**The biaxial strain in the (10-10) plane at which Si5Ge7 (P3m1) reaches the in-plane stress I was after**

My question here is simple: what biaxial strain in the (10-10) plane brings the in-plane stress of Si5Ge7 (P3m1) to -5.50 GPa, give or take 0.50 GPa? To find out, I ran PBE calculations in GPAW. Only the following settings could be computed: -3, -1.5, +1.5 and +3 %.

I began with +3 %, which gives 4.49 GPa. So far the value was too high. It is well established that more stretching needs more tensile stress, so the next setting to try was +1.5 %, and it gave 2.31 GPa. A straight line through the last two runs reaches the target at about -3.9 %. The nearest setting available is -3 %, and it gives -5.60 GPa. That result lies within the tolerance, so three runs were all it took.